## The strain along [0001] under uniaxial stress at which CuI (wurtzite) attains a chosen density

For CuI (wurtzite), we searched for the strain along [0001] under uniaxial stress that brings the density to 5.573 g/cm³, allowing a deviation of 0.004 g/cm³, using PBE as implemented in VASP 6.6.1. Runs are available at 0, +1, +2 and +3 % and at no other settings.

Beginning at 0 %, we find 5.627 g/cm³. The value so far is too high. Since stretching a crystal usually lowers its density, the next run moved to +2 %, which gave 5.573 g/cm³. This meets the target of 5.573 g/cm³ within the tolerance, which concludes the search.